## Search among films with (100) faces for a specified electron affinity

A crystal with an electron affinity of 1.68 eV, within a tolerance of 0.08 eV, is sought among 10 films with (100) faces. Calculations are performed one crystal at a time, with HSE06@PBE in GPAW. The geometries were taken from an earlier relaxation with PBEsol. Earlier calculations provide the band gap for every candidate, as shown below.

| candidate | crystal structure | film | band gap (eV) |
|---|---|---|---|
| InAlN2(100) | Pmn2_1 | 9.9 Å | 2.42 |
| Zn3SeS2(100) | Imm2 | 9.6 Å | 3.36 |
| Rb2S3(100) | Cmc2_1 | 3.7 Å | 2.65 |
| Al5As2P3(100) | Imm2 | 7.9 Å | 2.01 |
| AlInAg2Se4(100) | I-4 | 12.0 Å | 1.29 |
| ZrSiO4(100) | I-4m2 | 5.6 Å | 5.04 |
| NaLiAsPN4(100) | I-4 | 12.4 Å | 2.25 |
| In3AsP2(100) | I-4m2 | 4.2 Å | 2.29 |
| Cd3Te2Se(100) | Imm2 | 9.0 Å | 2.16 |
| ZrO2(100) | P4_2/nmc | 7.2 Å | 5.39 |

Earlier results for films with (100) faces show that those with a larger band gap mostly have a smaller electron affinity. This is used to guide the choice of candidates.

1. A first calculation for Zn3SeS2(100) gave an electron affinity of 3.30 eV.
2. As the last result is too high, ZrO2(100), with a larger band gap (5.39 eV), was calculated next and gave 1.68 eV.

This crystal reproduces 1.68 eV within the tolerance and is therefore the one that was looked for.